Calculations with HSE06 in VASP were run to find the biaxial strain in the (0001) plane that brought the minimum direct gap of CdSnO3 (R32) to 2.206 eV within 0.002 eV. The geometries used were taken from prior relaxations with PBEsol. The available runs covered -3, -1.5, 0, +1.5 and +3 %, and nothing in between or beyond.

At +1.5 %, the initial run yielded 2.114 eV. This was too low. With only one run, the direction was not yet known, so a second run was made at +3 %. It gave 2.035 eV. By linear estimate from the two latest runs, the target lay near −0.2 %. The next run used 0 % and gave 2.169 eV. A straight line through the last two runs reached the target at about −0.8 %. The nearest available setting was −1.5 %, which gave 2.202 eV. The change was in the right direction but too small. A run further on, at −3 %, gave 2.207 eV. This was within the tolerance, and the search ended after five runs.